Using PBE in VASP, we search for the pressure at which VCo2MoSi2 (P-4m2) has a volume per atom of 13.346 Å³, to within 0.020 Å³. Calculations are available only at 0, 1.5, 3, 4.5 and 6 GPa.

We begin at 0 GPa, which gives 13.736 Å³. It is known that pressure lowers the volume per atom. As the result was too high, the search moved to 1.5 GPa and obtained 13.634 Å³. Drawing a straight line through the last two results gives about 5.7 GPa for the target. At 6 GPa, the nearest setting available, the result is 13.353 Å³. This value falls within the tolerance, and no further runs are needed.